## Maximum zone-centre phonon frequency without LO shift among crystals of space group P6_3/mmc

To find which of 10 crystals of space group P6_3/mmc came to a maximum zone-centre phonon frequency without LO shift of 230 cm⁻¹, within 10 cm⁻¹, candidates were calculated singly in SIESTA 5.4.2 with optB88-vdW.

The following table gives the known mean atomic mass of each candidate.

```
candidate  mean atomic mass (u)
Si                        28.09
WSe2                     113.93
TaSi                     104.52
WTe2                     146.35
Sn                       118.71
LiScO2                    20.97
HfSe2                    112.14
WS2                       82.65
GaS                       50.89
Na3Sb                     47.68
```

The search was guided by a trend seen earlier for crystals of space group P6_3/mmc: where the mean atomic mass was higher, the maximum zone-centre phonon frequency without LO shift was mostly lower.

The calculation for TaSi, the starting candidate, gave 452 cm⁻¹. To bring the value down, WTe2 was calculated next, its mean atomic mass being 146.35 u and thus higher. The result was 227 cm⁻¹. The search ended here, since this was the crystal that had been sought.